We want the biaxial strain in the (001) plane at which BaSe (rock salt) has a band gap of 1.748 eV, to within 0.004 eV, and we find it with PBE+SOC calculations in GPAW. The atomic positions and cell shapes come from an earlier relaxation with PBEsol. Runs are possible at -2, -1, 0, +1 and +2 %, and at no other settings.

To begin with, a run at 0 % gives 1.725 eV. Since the result falls short and one run says nothing about the direction, we try +1 %, which gives 1.737 eV. A linear estimate from the last two runs points to about +1.9 %. The nearest setting we can use is +2 %, and it gives 1.746 eV. This is close enough to the target of 1.748 eV, and the search stops.